Search over biaxial strain in the (001) plane for a target minimum direct gap in LaInCu2O4 (C2/m)

We have been determining, by calculation with PBEsol in VASP, which biaxial strain in the (001) plane gives LaInCu2O4 (C2/m) a minimum direct gap of 1.312 eV to within 0.020 eV. The geometries entering these calculations come from an earlier relaxation with PBE. The set of settings we were able to run comprises -2, -1, 0, +1 and +2 % and nothing else.

Our starting point was 0 %, where the calculation gave 1.132 eV. The result lay too low. To learn which way to move, we ran a second calculation at -1 %, giving 1.227 eV. Drawing a straight line through the two most recent results puts the target near -1.9 %. We therefore chose -2 %, which is as close as the settings allow, and found 1.317 eV. That is close enough to the target of 1.312 eV, and no further runs were needed.

For reference, every run mentioned above is collected in the following table in the order it was carried out.

| strain (%) | minimum direct gap (eV) |
|---|---|
| 0 | 1.132 |
| -1 | 1.227 |
| -2 | 1.317 |